Searching crystals that contain ruthenium for a target mean nearest-neighbour distance

Among 13 crystals that contain ruthenium, we look for a mean nearest-neighbour distance of 2.03 Å, with a tolerance of 0.02 Å. The mean nearest-neighbour distance is calculated with MACE-MPA-0 in MACE, one crystal after another.

Below, each candidate is shown with its mean atomic mass, which is known beforehand.

| candidate | structure | mean atomic mass (u) |
|---|---|---|
| Ti2RuOs | Heusler | 96.8 |
| IrRu5 | P-6m2 | 116.3 |
| Fe4PdRu | Cmmm | 71.8 |
| Co2Ru | I4/mcm | 73.0 |
| Ga3Ru5 | Cmmm | 89.3 |
| CoRu7 | P4/mmm | 95.8 |
| Nb2RuN3 | P-3m1 | 54.8 |
| CaRu2O6 | P-31m | 37.6 |
| RuS2 | Pnnm | 55.1 |
| AlRuMo2 | Heusler | 80.0 |
| NiRu2 | P-3m1 | 86.9 |
| PtRu2 | C2/m | 132.4 |
| ZrHfRuN3 | P-3m1 | 68.8 |

Earlier work on crystals that contain ruthenium shows that their mean nearest-neighbour distances mostly grow with their mean atomic masses, so the mean atomic mass of a candidate is a fair guide to its mean nearest-neighbour distance.

1. For CoRu7, the first candidate, the mean nearest-neighbour distance is 2.66 Å.
2. We need a lower value, so we choose Nb2RuN3 with its lower mean atomic mass of 54.8 u. It gives 2.18 Å.
3. Linear estimation from the last two results points to a mean atomic mass of about 42.0 u. Next is CaRu2O6, closest at 37.6 u, giving 2.02 Å.

This crystal is the one we were looking for.